At what share of In replaced by Al does the volume per atom of InSb (rock salt) reach 26.9 Å³, within 0.2 Å³? This is determined by calculations with PBEsol in VASP. Only the settings 0, 25, 50, 75 and 100 % are available for runs.

The first run, at 75 %, gives 24.3 Å³. This is too low. One run does not show which direction to take, so a second run is made at 100 %. It gives 23.1 Å³. By a linear estimate from the last two runs, the target lies near 21 %. The closest available setting, 25 %, gives 26.5 Å³. The change was in the right direction but too small. A run further on, at 0 %, gives 27.5 Å³. No setting meets the tolerance. The target of 26.9 Å³ lies between the results for 0 % and 25 %, which are neighbouring settings, but neither result is close enough. The closer of the two is 25 %, with 26.5 Å³. A straight line between the two results reaches the target at about 15 %.